At which pressure does the lattice parameter c of Ta3VO10 (Pm) reach 12.693 Å, within 0.020 Å? Calculations with PBEsol in Quantum ESPRESSO are used to find out. Runs can be performed at 0, 5, 10, 15 and 20 GPa and at no other settings.

Starting at 5 GPa, the calculation returns 12.609 Å. The current result is too low, and pressure usually shortens the lattice parameters. This points to 0 GPa as the next setting. The run there gives 12.706 Å.

The search ends here, after two runs. The result is within the tolerance. An interpolation between the runs places the exact value of 12.693 Å near 0.67 GPa.